The share of Se replaced by S at which the volume per atom of Ag4TeSe5 (I4/m) reaches 21.4 Å³, within 0.1 Å³, was determined from PET-OMat-S calculations performed with UPET. Only the settings 0, 40, 60, 80 and 100 % could be sampled in the calculations.

The search was started at 80 %, where 20.3 Å³ was found.

The first result is below the target, so a second point at 60 % was calculated to find the direction of change. A value of 20.7 Å³ was obtained.

From a straight line through the two most recent points, the target is expected at about 25 %. The run at 40 %, the nearest available setting, yielded 21.3 Å³.

Agreement within the tolerance was thereby reached after three runs, and the search was ended.